Our goal is a band gap of 4.787 eV for Al3GaO6 (R-3), within 0.020 eV, and the setting we can change is the strain along [0001] under uniaxial stress. We find it by running PBEsol calculations in SIESTA. To answer this, we work with a short list of settings: -3, -1.5, 0, +1.5 and +3 %. No other settings can be used for the runs.

As a starting point we choose 0 %, and the calculation gives 4.648 eV. The result is lower than we want, but one run cannot tell us the direction to take. We therefore make a second run at +1.5 %, which gives 4.465 eV. The last two runs define a straight line, and that line reaches the target near −1.1 %. The closest setting on offer is −1.5 %. It gives 4.731 eV. That step helped, but the target is still ahead. We continue in the same direction to −3 %, which gives 4.782 eV. Because this is within the tolerance, the search is finished after four runs.